# Finding the biaxial strain in the (0001) plane that gives GaSe (R3m) the wanted band gap

For GaSe (R3m), we search for the biaxial strain in the (0001) plane that gives a band gap of 0.844 eV, within 0.040 eV. Each run uses r2SCAN+D3(BJ) in VASP. We pick the answer from -1.2, 0, +1.2 and +2.4 %, because those are the only settings we can run.

The first run, at +1.2 %, gives 1.131 eV. Since the value is too high and one point gives no direction, we add a run at 0 %, which yields 1.439 eV. Fitting a straight line to the last two runs puts the target near +2.3 %. We take +2.4 %, the closest setting, which yields 0.833 eV. This meets the target of 0.844 eV within the tolerance, which ends the search after three runs.